# Target effective electron mass within crystals of space group Amm2 that contain oxygen: candidate search

Among 8 crystals of space group Amm2 that contain oxygen, one with an effective electron mass of 0.8 mₑ within 0.1 mₑ is searched for. Each candidate is calculated in turn with r2SCAN using VASP.

From previous calculations, the band gap is available for each candidate. These values are given below.

```json
[
  {"candidate": "SiPbO3", "band gap (eV)": 1.814},
  {"candidate": "BaCaTi2O6", "band gap (eV)": 2.497},
  {"candidate": "SnPbBi2Cl2O4", "band gap (eV)": 1.862},
  {"candidate": "ZnCdSn4O10", "band gap (eV)": 1.307},
  {"candidate": "ZnCdGe4O10", "band gap (eV)": 2.036},
  {"candidate": "Zr3HfO8", "band gap (eV)": 4.677},
  {"candidate": "ZnCdSi4O10", "band gap (eV)": 3.325},
  {"candidate": "Ca8Bi3PO2", "band gap (eV)": 1.355}
]
```

For crystals of space group Amm2 that contain oxygen, earlier calculations indicate that the effective electron mass is mostly larger where the band gap is larger. Candidates are selected with this in mind.

1. For SnPbBi2Cl2O4, the first candidate, the effective electron mass comes out as 0.4 mₑ.
2. Too low. A larger band gap is chosen next, that of ZnCdSi4O10 (3.325 eV), which yields 0.4 mₑ.
3. The result is too low. Zr3HfO8, whose band gap is larger at 4.677 eV, follows and gives 0.9 mₑ.

With three runs made in total, this crystal is identified as the one sought.